# MoS2 (single layer): adjusting biaxial strain in its plane to reach a chosen mean nearest-neighbour distance

Goal: find the biaxial strain in its plane at which the mean nearest-neighbour distance of MoS2 (single layer) reaches 2.4406 Å, within 0.0010 Å. We run MACE-MPA-0 calculations in MACE 0.3.16. The only settings we can calculate are -1.2, 0, +1.2 and +2.4 %.

The run at 0 % gives 2.4227 Å. We know that stretching a crystal usually moves its atoms apart. With the value too low, the next setting is +2.4 %, and it returns 2.4402 Å. The result falls within the tolerance, and the search ends.